The question is which share of Si replaced by Ge brings the lattice parameter c of SiO2 (P6_3/mmc) to 9.11 Å, within 0.03 Å. It is answered by r2SCAN+D3(BJ) calculations carried out with the unnamed code. Runs are available at 0, 25, 50, 75 and 100 % and at no intermediate or further settings.

The first calculation is done at 75 % and gives 9.00 Å. The first value is under the target. To find which way to go, 50 % is tried next, which gives 8.83 Å.

From the last two runs, a linear estimate gives roughly 91 %. The next run is therefore at 100 %, the nearest possible setting, and gives 9.13 Å. This is sufficiently close to the target of 9.11 Å, so the search ends after three runs.